Question: what thickness of a hydrogen-capped film with (110) faces gives Si (diamond) a minimum direct gap of 1.1 eV, within 0.1 eV? The runs below use PBEsol as implemented in GPAW. I can run calculations only at the following settings: 3.8, 5.8, 7.7 and 9.6 Å.

I start at 3.8 Å and obtain 2.0 eV.

My first run used the setting at one end of the range, and its result came out too high. That leaves only settings on one side, so I ran 7.7 Å next, which gives 1.1 eV. That is within the tolerance, so the search ends here.